Search for a target change in volume per atom among selenium-doped crystals

The aim is to find which of 10 selenium-doped crystals has a change in volume per atom of 1.07 %, within 0.20 %. The change in volume per atom is calculated for one candidate at a time with r2SCAN+SOC in the unnamed code. The table below lists the distance to the site's neighbours of each candidate as obtained in earlier calculations.

```
candidate  crystal structure                      defect  mean distance to neighbours (Å)
ScS                rock salt  Se-doped, cell of 32 atoms                             2.72
SiO2                  P3_221  Se-doped, cell of 27 atoms                             2.24
CdSnAs2                P-4m2  Se-doped, cell of 32 atoms                             2.74
Ti2InN              P6_3/mmc  Se-doped, cell of 32 atoms                             2.37
TaN                  WC type  Se-doped, cell of 36 atoms                             2.39
ZnO                 wurtzite  Se-doped, cell of 36 atoms                             2.25
InAs               rock salt  Se-doped, cell of 32 atoms                             2.89
TiC                rock salt  Se-doped, cell of 54 atoms                             2.37
Ba3SiO5               I4/mcm  Se-doped, cell of 36 atoms                             2.23
ZnS              zinc blende  Se-doped, cell of 32 atoms                             2.43
```

Previous results for selenium-doped crystals show distance to the site's neighbours and change in volume per atom varying in opposite directions in most cases, those with a larger distance to the site's neighbours having a smaller change in volume per atom. This was used to direct the search. For the first candidate, Se-doped Ba3SiO5, the change in volume per atom comes out as 5.68 %. The result lies above the target, so Se-doped ScS, whose distance to the site's neighbours is larger at 2.72 Å, is calculated next. It yields 0.98 %. This crystal is therefore the one sought.